Solving for the biaxial strain in the (001) plane at which K6ZnCdH10 (I-42m) reaches a target strain normal to the plane

Task: find the biaxial strain in the (001) plane that brings the strain normal to the plane of K6ZnCdH10 (I-42m) to -1.332 %. The result may deviate by 0.100 %. We compute with PET-OMat-S in UPET 0.3.1. The search is limited to the settings -2, -1, +1 and +2 %.

A run at -2 % comes first. It returns 1.309 %. The value so far is too high. We know that a crystal that is stretched in a plane usually gets thinner across it. The next setting is therefore +1 %. It gives -0.678 %. A straight line through the last two runs reaches the target at about +2.0 %. The nearest available setting is +2 %. It gives -1.322 %. That lies within the tolerance. The search took three runs.

Below is the complete list of runs, in the order in which they were done.

```
strain (%),normal strain (%)
-2,1.309
1,-0.678
2,-1.322
```